Which of 8 crystals of four elements has an estimated Vickers hardness of 4.70 GPa, within 0.07 GPa, is determined by calculating the estimated Vickers hardness for one candidate at a time with PET-OMAD-S in UPET. Earlier calculations give the bulk modulus of every candidate, as listed in the following table.

| candidate | structure | bulk modulus (GPa) |
|---|---|---|
| Al4Ga2Sb3As3 | Cm | 56 |
| Al4SbAsP2 | P-42m | 69 |
| AlGa7Sb2As6 | R3 | 56 |
| Al3GaInSb5 | Cm | 49 |
| InB5Sb5As | Cm | 88 |
| AlGa2InSb4 | P-42m | 48 |
| GaIn4BP6 | Cm | 74 |
| AlGaInAs3 | P3m1 | 60 |

The choice is guided by earlier results for crystals of four elements, in which a higher bulk modulus mostly came with a higher estimated Vickers hardness.

Calculation of the first candidate, Al3GaInSb5, yields 3.90 GPa. As the last value lies below the target, Al4Ga2Sb3As3, with a higher bulk modulus of 56 GPa, follows. It yields 4.68 GPa. This crystal is therefore the one sought, and the search ends after two runs.